# Finding the shear strain between [001] and [010] at which MoAs2 (C2/m) reaches a set mean nearest-neighbour distance

This search concerns MoAs2 (C2/m): which shear strain between [001] and [010] gives a mean nearest-neighbour distance of 2.5259 Å, within 0.0009 Å? Each run is a PBEsol calculation in VASP 6.6.1. The settings available for the runs are 0, +1.8, +3.6 and +5.4 %, and no others.

The first run, at 0 %, gives 2.5359 Å. The value from the first run, made at the extreme setting, is too high. With only one direction left, we take +3.6 % next. The result is 2.5286 Å. A straight line through the last two runs reaches the target at about +4.9 %. The nearest available setting is +5.4 %, which gives 2.5243 Å. Neither +3.6 % nor +5.4 % gives a result within the tolerance, although the target of 2.5259 Å lies between them and they are neighbours. The better of the two is +5.4 % with 2.5243 Å. A straight line through both results crosses the target near +4.7 %.